## Picking, from crystals of space group I-4m2, a crystal with a chosen effective hole mass

Using GPAW and rSCAN, the effective hole mass of 8 crystals of space group I-4m2 is calculated candidate by candidate until one reaches 0.165 mₑ within 0.004 mₑ.

For each candidate, the minimum direct gap from earlier calculations is listed here.

```
candidate,minimum direct gap (eV)
AlB2As3,0.9
Al2InSbAs2,1.1
AlGa2As3,1.4
AlIn2As3,0.8
Al2GaP3,2.2
Al2InSbP2,1.3
AlGa2SbAs2,0.7
AlGa2As2P,1.8
```

Earlier results for crystals of space group I-4m2 show that those with a larger minimum direct gap mostly have a larger effective hole mass. This guides the choice of the next candidate. We begin with AlGa2As2P and obtain 0.202 mₑ. To bring the result down, the search picks a crystal with a smaller minimum direct gap: AlGa2As3 (1.4 eV). It gives 0.167 mₑ. With this crystal the search ends after two runs.